## Finding the pressure that gives MgO (rock salt) a chosen volume per atom

This search asks which pressure gives MgO (rock salt) a volume per atom of 9.157 Å³, with a tolerance of 0.010 Å³. The answer comes from a series of calculations with PBEsol in VASP. Only 0, 1.5, 3 and 4.5 GPa are available as settings for the runs, and any answer must be chosen from among them.

A first run at 1.5 GPa gives us 9.241 Å³.

With a value that is too high, we can use what physics tells us to pick the next setting. In this case pressure lowers the volume per atom, which points toward 3 GPa, and that setting gives 9.160 Å³. That is close enough to 9.157 Å³, so the answer is 3 GPa, where the value is 9.160 Å³. Altogether we needed two runs.